### Matching a set minimum direct gap within a group of crystals of four elements

Goal: a minimum direct gap of 0.58 eV ± 0.09 eV among 10 crystals of four elements. Candidates are calculated one by one (PBEsol+D3, SIESTA). Each candidate's formation energy, taken from earlier calculations, is listed below.

| candidate | formation energy (eV/atom) |
|---|---|
| ZnCd5SeS5 (P31m) | −0.69 |
| Rb2KAlF6 (Fm-3m) | −3.36 |
| SiPbCS (R3m) | 0.42 |
| Li2Ag2I2O (I4/mmm) | −0.99 |
| Cd5HgSeS5 (P31m) | −0.62 |
| Na3CaLuSe4 (P-43m) | −1.24 |
| Cd5TeSe2S2 (I-4m2) | −0.52 |
| Li2CdSnS4 (I-42m) | −0.98 |
| Sr2Sb2S3O2 (C2/m) | −1.81 |
| Zn2HgTe2Se (I-4m2) | −0.22 |

For crystals of four elements, earlier results link a higher formation energy mostly to a smaller minimum direct gap. The next candidate is picked accordingly.

For Sr2Sb2S3O2, tried first, the minimum direct gap comes out at 1.06 eV.

The result is too high. Na3CaLuSe4, with the higher formation energy of −1.24 eV/atom, follows and gives 2.79 eV.

Na3CaLuSe4 moves away from the target, so formation energy is not the only factor. Continuing. To come down, the search turns to a higher formation energy: Zn2HgTe2Se (formation energy −0.22 eV/atom) yields 0.37 eV.

A straight line through the last two results puts the target at a formation energy of about −0.31 eV/atom. Nearest among those left is Cd5TeSe2S2 (−0.52 eV/atom), which gives 0.64 eV.

The result meets 0.58 eV within the tolerance, and this crystal is the one looked for.